Among 10 crystals of space group P4/mmm that contain oxygen, the workflow seeks one with a mean nearest-neighbour distance within 0.010 Å of 2.203 Å, calculating the mean nearest-neighbour distance with SevenNet-0 in SevenNet for one candidate at a time. The following table gives the mean atomic mass of every candidate, known in advance.

| candidate | mean atomic mass (u) |
|---|---|
| Sr3MgO4 | 44 |
| Zr2AuSbO6 | 60 |
| Ba2LiScO4 | 49 |
| YPb2BiO6 | 81 |
| ReWO6 | 58 |
| CaZrAl2O6 | 28 |
| ScPb2BiO6 | 76 |
| LaScGa2O6 | 42 |
| LaPb2BiO6 | 86 |
| Ba2CaTi3O9 | 40 |

Earlier results for crystals of space group P4/mmm that contain oxygen indicate that those with a higher mean atomic mass mostly have a larger mean nearest-neighbour distance, and the search uses this.

1. First, LaPb2BiO6 is calculated. Its mean nearest-neighbour distance is 2.351 Å.
2. The result lies above the target, so the search moves to a lower mean atomic mass. Zr2AuSbO6, at 60 u, gives 2.218 Å.
3. The linear estimate from the last two results is a mean atomic mass of about 57 u. The closest candidate left is ReWO6, at 58 u, which gives 1.904 Å.

After three runs, the search stops with no crystal found. The results and the guiding rule place the required mean atomic mass between 58 u and 60 u. None of the remaining candidates lies there, and the nearest value obtained is 2.218 Å, for Zr2AuSbO6.